# Screening crystals of space group P4/mmm for a given minimum direct gap

Which of the 13 crystals of space group P4/mmm has a minimum direct gap of 0.4 eV, to within 0.1 eV? Calculations with r2SCAN in VASP answer this, taking one candidate at a time. Earlier calculations give the following values of formation energy for the candidates.

| candidate | formation energy (eV/atom) |
|---|---|
| Hf2SnPb3O9 | −2.4172 |
| Sr2TaInO6 | −2.9078 |
| SrZr2SnO6 | −3.0580 |
| BaTiAl2O6 | −2.8680 |
| Li2ClF | −2.4595 |
| CsRbPb2Br6 | −1.5612 |
| Pb4TeSe2S | −0.6062 |
| W3MoO12 | −2.2087 |
| SrHf2SnO6 | −3.1808 |
| Ba2Zr3SnO9 | −3.2732 |
| HfTi2Pb3O9 | −2.6576 |
| ZrHfPb2O6 | −2.7860 |
| ZrTi2Ge3O9 | −2.1414 |

For crystals of space group P4/mmm, earlier results indicate that the minimum direct gap is mostly smaller where the formation energy is higher. The search uses this as a guide.

1. Run 1: W3MoO12, 0.6 eV.
2. The value is above the target, which calls for a higher formation energy. ZrTi2Ge3O9, at −2.1414 eV/atom, gives 1.6 eV.
3. The result for ZrTi2Ge3O9 moved away from the target, contrary to the rule of thumb, so the formation energy does not determine the outcome alone. The search continues. Since the value lies above the target, CsRbPb2Br6 is chosen for its higher formation energy of −1.5612 eV/atom. It yields 2.0 eV.
4. Deviation: the result for CsRbPb2Br6 lies further from the target, although its formation energy suggested otherwise. The formation energy is not decisive by itself. The search is continued. Since the value lies above the target, Pb4TeSe2S is chosen for its higher formation energy of −0.6062 eV/atom. It yields 0.4 eV.

The tolerance is met, and this crystal is the one looked for. The search took four runs.